Setting the density of Zn2Hg3Te4Se (R3m) by adjusting the biaxial strain in the (0001) plane

At which biaxial strain in the (0001) plane does Zn2Hg3Te4Se (R3m) attain a density of 7.41 g/cm³ within 0.01 g/cm³? I address this question with Stillinger-Weber in LAMMPS. Calculations were feasible at -1.5, -1, -0.5 and 0 % and at no other setting.

A first calculation at 0 % results in 7.28 g/cm³. At this point my result was too low. It is known that stretching a crystal usually lowers its density, so the next setting I chose was -1 %, and it yielded 7.36 g/cm³. A linear estimate from the last two points gives about -1.62 %. I therefore run at -1.5 %, the nearest available setting, and get 7.40 g/cm³. This is close enough to 7.41 g/cm³ to meet the tolerance, and I stopped there.

The runs are summarized below in the order in which they were made.

| strain (%) | density (g/cm³) |
|---|---|
| 0 | 7.28 |
| -1 | 7.36 |
| -1.5 | 7.40 |